We look for a crystal with an electron affinity of 3.985 eV, give or take 0.050 eV, among 16 films that contain tellurium. The calculations use LDA in GPAW and are done for one candidate at a time. The atomic positions and cell shapes come from an earlier relaxation with PBE.

We start from known values. The band gap of each candidate has been calculated before, and the table shows the results.

| candidate | crystal structure | film | band gap (eV) |
|---|---|---|---|
| AgInTe2(11-20) | R3m | 7.0 Å | 0.459 |
| Cd2HgTe3(100) | I-4m2 | 4.7 Å | 1.573 |
| GeSnTeS(11-20) | R3m | 8.3 Å | 0.826 |
| Sr3Cd3Ge3Te8Se4(100) | – | 13 Å, Se at the surface | 0.667 |
| Cd2TeS(11-20) | – | 8 Å, Te at the surface | 1.692 |
| GeSnSb2Te5(010) | Cm | 6.2 Å | 0.760 |
| Zn3TeS2(10-10) | – | 10 Å, Te at the surface | 0.686 |
| Pb5TeS4(110) | C2/m | 8.2 Å | 1.030 |
| YTeF(100) | P4/nmm | 12.2 Å | 0.932 |
| Cd3TeSeS(010) | Cm | 8.8 Å | 1.281 |
| ZnCdHgTe3(010) | Imm2 | 4.6 Å | 1.493 |
| SrCdGeTe4(100) | – | 13 Å, Te at the surface | 0.537 |
| Na2Te(110) | antifluorite | 15.5 Å | 1.877 |
| MgCd2Te2Se(11-20) | P3m1 | 6.8 Å | 1.624 |
| Mg4Te3Se(11-20) | P3m1 | 11.3 Å | 2.268 |
| Mg3TeSeS(11-20) | P3m1 | 8.6 Å | 2.142 |

Among films that contain tellurium, a larger band gap mostly goes with a smaller electron affinity, according to earlier results. This helps us choose the next candidate. Our first choice is Mg4Te3Se(11-20), which gives 3.823 eV. We are below the target, so we move to Mg3TeSeS(11-20), with a smaller band gap of 2.142 eV. Its result is 3.775 eV. Here the guide fails, since Mg3TeSeS(11-20) moved away from the target. The band gap is only part of the story, so we keep searching. Since the value is too low, we look for a smaller band gap. Na2Te(110), at 1.877 eV, gives 3.004 eV. For Na2Te(110) the result moved the wrong way. The band gap is a useful guide but not a complete one, so we continue. Since the value is too low, we look for a smaller band gap. GeSnSb2Te5(010), at 0.760 eV, gives 3.898 eV. From a straight line through the last two results we estimate a band gap of 0.651 eV. The nearest candidate left is Sr3Cd3Ge3Te8Se4(100), with 0.667 eV, giving 4.930 eV. Too high. We therefore choose Zn3TeS2(10-10), whose band gap is larger (0.686 eV), and find 3.988 eV. This crystal meets the requirement, and we stop here after six runs.